Among 12 crystals of three elements, we want one whose minimum optical phonon frequency comes to 61.8 cm⁻¹, within 4.0 cm⁻¹. The calculations use PET-OMAD-S in UPET 0.3.1, one candidate at a time.

Before we start, it helps to look at the bulk modulus of each candidate. These values come from earlier calculations:

<table>
<tr><th>candidate</th><th>structure</th><th>bulk modulus (GPa)</th></tr>
<tr><td>BaRh2P2</td><td>I4/mmm</td><td>86.56</td></tr>
<tr><td>Zn3Pt4Sn3</td><td>P2/m</td><td>130.52</td></tr>
<tr><td>Ga2HgTe4</td><td>I-4</td><td>29.11</td></tr>
<tr><td>YSc5N6</td><td>P-3m1</td><td>194.82</td></tr>
<tr><td>Li2CdIr</td><td>F-43m</td><td>86.67</td></tr>
<tr><td>ScCdGe</td><td>P6_3mc</td><td>80.28</td></tr>
<tr><td>YSc3Sb4</td><td>R-3m</td><td>66.60</td></tr>
<tr><td>Ca2PI</td><td>R-3m</td><td>33.73</td></tr>
<tr><td>B2PN</td><td>P-4m2</td><td>223.43</td></tr>
<tr><td>SrCuGe3</td><td>I4mm</td><td>66.80</td></tr>
<tr><td>Cd3PbS4</td><td>Pm-3m</td><td>67.28</td></tr>
<tr><td>Sc4GaN5</td><td>C2/m</td><td>197.81</td></tr>
</table>

Earlier results for crystals of three elements show that those with a higher bulk modulus mostly have a higher minimum optical phonon frequency. We use this to guide our choice.

The first candidate is Sc4GaN5, which gives 113.4 cm⁻¹.

That is too high, so next we try a crystal with a lower bulk modulus: Zn3Pt4Sn3, whose bulk modulus is 130.52 GPa. It gives 44.0 cm⁻¹.

Since the result is too low, the next candidate should have a higher bulk modulus. We take YSc5N6 (194.82 GPa) and get 103.3 cm⁻¹.

This search ends without finding the crystal we wanted. According to the results so far and the rule we used to choose candidates, its bulk modulus should lie between 130.52 GPa and 194.82 GPa. None of the untried candidates has a bulk modulus in that range. Over all three runs, the closest result was the one for Zn3Pt4Sn3, at 44.0 cm⁻¹.